The band gap of InAlN2 (Cm) depends on the biaxial strain in the (100) plane. We look for the biaxial strain in the (100) plane that gives 1.08 eV, within 0.01 eV. For this we run optB88-vdW calculations in CP2K. The crystal structures were relaxed beforehand with r2SCAN. The calculations can be done only at -1.2, 0, +1.2 and +2.4 %.

We begin with 0 %. This gives 1.27 eV. This value is too high. One run does not show which way to go. So we make a second run at -1.2 %. It gives 1.36 eV. A linear estimate from the last two runs points to about +2.5 %. We take the nearest setting, +2.4 %. The result is 1.07 eV. This value is close enough to the target. No further runs are needed.